### Biaxial strain in the (0001) plane as a control on the mean nearest-neighbour distance of Si3Sn (P3m1)

Which biaxial strain in the (0001) plane gives Si3Sn (P3m1) a mean nearest-neighbour distance of 2.430 Å, within 0.001 Å? We answer this with RPBE calculations in GPAW. Here the calculation accepts only a few settings, namely -2.4, -1.6, -0.8 and 0 %.

At 0 %, our first run yields 2.454 Å. The value so far is too high. Since stretching a crystal usually moves its atoms apart, we move to -1.6 %, which gives 2.438 Å. A straight line through the last two runs reaches the target at about -2.40 %. The nearest available setting is -2.4 %, which gives 2.430 Å. After three runs, -2.4 % gives 2.430 Å, which meets the target.